At which biaxial strain in the (11-20) plane does the density of Al2O3 (R-3c) reach 4.03 g/cm³, within 0.01 g/cm³? We answer this with r2SCAN calculations in the unnamed code. Our choice is restricted to -0.75, 0, +0.75 and +1.5 %, because these are the only settings at which a run can be done.

At 0 %, the starting point, the result is 3.99 g/cm³. The current value is too low, and since stretching a crystal usually lowers its density, we choose -0.75 % for the next run. It yields 4.03 g/cm³. This matches the target of 4.03 g/cm³ within the tolerance, so the search stops after two runs.